**Finding the right biaxial strain in the (111) plane for a target density of SiC (zinc blende)**

At what biaxial strain in the (111) plane is the density of SiC (zinc blende) equal to 3.289 g/cm³, within 0.010 g/cm³? We settle this with PBE calculations in VASP 6.6.1. Only the settings -2, -1, 0, +1 and +2 % can actually be computed here.

We start at 0 % and get 3.171 g/cm³. So far the result is too low. We know that stretching a crystal usually lowers its density. That points us to -2 %, and this run gives 3.288 g/cm³. That meets the target, so we stop after two runs.